**Crystals of three elements screened for a given effective electron mass**

We searched 13 crystals of three elements for one with an effective electron mass of 0.358 mₑ, within 0.020 mₑ, calculating the effective electron mass of each candidate in turn with vdW-DF-cx in SIESTA. Before the search began, we collected the minimum direct gap of each candidate from earlier calculations, as shown in the table.

```
candidate                  minimum direct gap (eV)
KPbCl3 (cubic perovskite)                     1.88
Ga2TeSe (P-3m1)                               0.39
Sb4SeS5 (P2_1/m)                              0.95
Al3SbAs2 (P3m1)                               0.73
Mg2Zn3O5 (I-4m2)                              1.51
ScInN2 (R3m)                                  1.38
SiGeO4 (Cmmm)                                 2.46
Al3B5N8 (Pmm2)                                2.96
ScAgO2 (P6_3/mmc)                             2.55
SrGa2Se4 (Cccm)                               1.91
YInO3 (R32)                                   2.60
ScAlN2 (R-3m)                                 2.59
MgSiAs2 (Pna2_1)                              1.62
```

For crystals of three elements, earlier results had shown that the minimum direct gap and the effective electron mass mostly rose together, with a larger minimum direct gap giving a larger effective electron mass. We relied on this when choosing.

First, ScInN2 was calculated, giving an effective electron mass of 0.199 mₑ. Because the last result was too low, SrGa2Se4, with a larger minimum direct gap of 1.91 eV, was calculated next and gave 0.328 mₑ. The value fell short of the target, so the search turned to a crystal with a larger minimum direct gap, SiGeO4 at 2.46 eV. The result was 0.317 mₑ. Against expectation from the rule of thumb, the value for SiGeO4 moved away from the target, so other factors besides minimum direct gap played a part. The search was continued. Since the value was too low, the next candidate had a larger minimum direct gap. This was ScAlN2, with a minimum direct gap of 2.59 eV, and it gave 0.360 mₑ. This was the crystal in question, found after four runs.